# A target maximum zone-centre phonon frequency without LO shift for AlGa3P4 (P-43m) and the biaxial strain in the (001) plane that yields it

The maximum zone-centre phonon frequency without LO shift of AlGa3P4 (P-43m) depends on the biaxial strain in the (001) plane. We look for the biaxial strain in the (001) plane that gives 422.6 cm⁻¹, within 2.0 cm⁻¹. For this we run PBEsol calculations in VASP. The runs are limited to -2.4, -1.2, 0, +1.2 and +2.4 %.

A first run at 0 % gives 430.1 cm⁻¹. The value is too high. To find the direction, we try +2.4 %. This gives 417.0 cm⁻¹. A straight line through the last two runs reaches the target at about +1.4 %. The nearest available setting is +1.2 %. It gives 423.6 cm⁻¹. The tolerance is met. The search took three runs in total.